Which of these 15 crystals of space group P4/mmm has a volume per atom of 13.3 Å³, within 0.4 Å³? We find out by calculating one candidate after another with PBEsol in VASP.

For each candidate we already have the mean atomic mass:

| candidate | mean atomic mass (u) |
|---|---|
| Mn5CdS | 59.9 |
| Mg3Ag2P2S | 47.8 |
| Sr2TaBiO6 | 66.1 |
| InAu2Sn | 156.9 |
| MnAl2Ni3 | 47.5 |
| Li6AsP | 18.4 |
| MgZn | 44.8 |
| CoNiH2 | 29.9 |
| Ba2VMoO6 | 51.8 |
| BaSrPb2O6 | 73.5 |
| LaSiB12 | 21.2 |
| Ba2CuHgO4 | 75.3 |
| SrCaW2O6 | 59.1 |
| Zn2CoAu | 96.7 |
| AlTlBi2 | 162.3 |

Earlier results on crystals of space group P4/mmm link the two properties. Where the mean atomic mass is higher, the volume per atom is mostly larger as well, and this guides which candidate to try.

We start with InAu2Sn, which gives 20.7 Å³. The result is above the target, so we move to a lower mean atomic mass. Zn2CoAu has 96.7 u and gives 13.3 Å³. This is the crystal that was sought, with a value matching 13.3 Å³.